Calculations with WC in SIESTA 5.4.2 are used to identify which of 14 crystals that contain germanium reaches a minimum direct gap of 2.1 eV, within 0.1 eV, by taking the candidates one at a time.

From earlier calculations, we know the volume per atom of each candidate. The values are collected in the table below.

| candidate | structure | volume per atom (Å³) |
|---|---|---|
| Si2Ge3Sn | I-4m2 | 23.9 |
| Ge3N4 | P6_3/m | 12.7 |
| ZrGe2N4 | R3m | 11.6 |
| Mg2ZnGeO4 | R3m | 10.5 |
| GeSnO4 | P2/c | 10.8 |
| GeTe | R3m | 27.0 |
| GeSnTeSe | R3m | 27.3 |
| Ge3TeSeS | Cm | 23.2 |
| GeO2 | P4_12_12 | 13.9 |
| Si7Ge | R-3m | 20.7 |
| ZnCdGeO4 | Imma | 11.8 |
| ZrTiGe2O6 | I4mm | 13.2 |
| TlGeI3 | Cmcm | 35.6 |
| Al2SiGeO7 | Cm | 10.5 |

Earlier results for crystals that contain germanium show that those with a larger volume per atom mostly have a smaller minimum direct gap. This trend guides the choice of which candidate to try next.

Our first calculation is for ZnCdGeO4, and it returns a minimum direct gap of 0.5 eV. The result falls short of the target. We therefore choose Mg2ZnGeO4, with its smaller volume per atom of 10.5 Å³, and the calculation gives 2.1 eV. With that, the search is over, since this crystal matches the target within the tolerance after two runs.